Here, r2SCAN calculations in VASP locate the biaxial strain in the (001) plane that gives GeSn (I-4m2) a density of 5.51 g/cm³ to within 0.01 g/cm³. Runs are possible at 0, +0.8, +1.6 and +2.4 % only.

A first run at +0.8 % returns 5.46 g/cm³. The value so far is too low. Since stretching a crystal usually lowers its density, the search moves to 0 %, which gives 5.51 g/cm³. This lies within the tolerance, so the search stops here.